# Finding the right biaxial strain in the (100) plane for a chosen volume per atom in NaPdPSe4 (I4/mcm)

At which biaxial strain in the (100) plane does the volume per atom of NaPdPSe4 (I4/mcm) reach 25.54 Å³, within 0.02 Å³? Calculations with PBEsol in GPAW 26.7.0 can answer this. Runs were possible at a fixed set of settings only. These were -1.5, -1, -0.5 and 0 %.

The search begins at 0 %, with a result of 25.81 Å³.

The search tries −1 % next and gets 25.55 Å³. The reason for this choice is simple. The value was too high, and stretching a crystal usually gives it more volume. The value is within the tolerance. No further runs are needed.